## Search for a target elastic constant C11 among crystals of space group I4mm

Which of 12 crystals of space group I4mm has an elastic constant C11 of 490 GPa, within 10 GPa? To answer this, the elastic constant C11 is computed with PET-OMat-S, using UPET 0.3.1, for one candidate at a time. The following table summarizes the volume per atom of the candidates, as obtained in earlier calculations.

| candidate | volume per atom (Å³) |
|---|---|
| CoNiIrSi6 | 13.9 |
| TiAlCu | 14.6 |
| NaPtGe3 | 20.5 |
| HfTi2C2N | 10.9 |
| DyCo2GeSn | 17.7 |
| HfTi3NbN5 | 10.4 |
| VSiGe | 13.9 |
| ScAlGaN3 | 10.0 |
| Ti2VCN2 | 9.5 |
| AlCuPt | 13.8 |
| CoNiPtSi6 | 14.1 |
| Co3NiRu | 11.6 |

In earlier results for crystals of space group I4mm, those with a larger volume per atom mostly had a lower elastic constant C11. The search relies on this trend when choosing candidates.

The calculation for NaPtGe3, the first candidate, gives 70 GPa. The result lies below the target, so the search turns to Co3NiRu, whose volume per atom of 11.6 Å³ is smaller. Its calculated value is 147 GPa. This is too low, so the next candidate should have a smaller volume per atom: ScAlGaN3, with 10.0 Å³. It gives 419 GPa. Drawing a straight line through the two most recent results points to a volume per atom near 9.6 Å³. Among the crystals left, Ti2VCN2, at 9.5 Å³, is nearest, and its result is 491 GPa. The search is complete: Ti2VCN2 gives 491 GPa, close enough to 490 GPa, after four runs.